Calculations with WC in GPAW 26.7.0 were run to find the strain along [0001] under uniaxial stress that brought the band gap of ZnBeS2 (P3m1) to 2.911 eV within 0.009 eV. The available runs covered 0, +1, +2 and +3 %, and nothing in between or beyond.

Run one was done at +3 % and gave 2.784 eV. The search started from an end setting, where the value was found to be too low. This left settings on one side only. +2 % followed and yielded 2.851 eV. A straight line through the last two runs reached the target at about +1.1 %. The nearest available setting was +1 %, which gave 2.906 eV. That value lay within the tolerance, and the search was closed.